For B5P3N2 (Imm2), the question is which biaxial strain in the (010) plane brings the minimum direct gap to 0.824 eV within 0.002 eV. Calculations with PBE in GPAW 26.7.0 were used to find out. Because the available runs cover just 0, +1, +2 and +3 %, the question can only be answered to the resolution of these settings.

A first run was made at 0 %, and the result is 0.737 eV. The first run used the setting at one end of the available range, and the value it gave was too low. This meant that only the settings on one side of it were left to try, so the next run used +1 %, which gave 0.792 eV. The last two runs, joined by a straight line, point to about +1.6 %. At +2 %, the closest setting to that, the value is 0.821 eV. Since the last step did not go far enough, the next run was at +3 %, further on. The result is 0.829 eV. None of the available settings met the tolerance. The target, 0.824 eV, lies between the results for +2 % and +3 %, two neighbouring settings, and +2 % comes closest with 0.821 eV. Drawing a straight line between the two results gives an estimate of about +2.4 % for the target.